For W3MoSe12 (P4), we look for the pressure that brings the lattice parameter a to 6.23 Å, within 0.01 Å. Each run uses PBE+D3(BJ) in the unnamed plane-wave code. We can only run calculations at 0, 1, 2 and 4 GPa, so those are the settings we have to work with.

We start at 0 GPa and get 6.20 Å.

Starting at an end of the range, we get a value that is too low. That leaves one direction to search in. 2 GPa comes next and gives 6.23 Å. We are within the tolerance now, so we can stop. In total it takes two runs.